### Screening crystals of space group C2/m by effective hole mass

Among 10 crystals of space group C2/m, which one reaches an effective hole mass of 0.74 mₑ, within 0.05 mₑ? Calculations with rVV10 in the unnamed code go through them one at a time.

Earlier calculations already give the band gap of each candidate:

| candidate | band gap (eV) |
|---|---|
| InSbS | 0.543 |
| Nb2Sn3S10 | 0.386 |
| Ga2SeS4 | 1.178 |
| B2PN | 0.712 |
| Ga2Se2S3 | 0.916 |
| Ga2Se5 | 0.865 |
| H4C9N2O | 1.407 |
| Ga2S5 | 1.229 |
| GeSnBi4Te8 | 0.403 |
| MnZnCl4 | 1.612 |

Among crystals of space group C2/m, a larger band gap has mostly gone with a larger effective hole mass in earlier results. That is used here to pick candidates. For the first candidate, InSbS, the calculated effective hole mass is 0.43 mₑ. Since the value falls short, we turn to Ga2Se5, with a larger band gap of 0.865 eV. The result is 0.77 mₑ. This is the crystal we were looking for, found after two runs.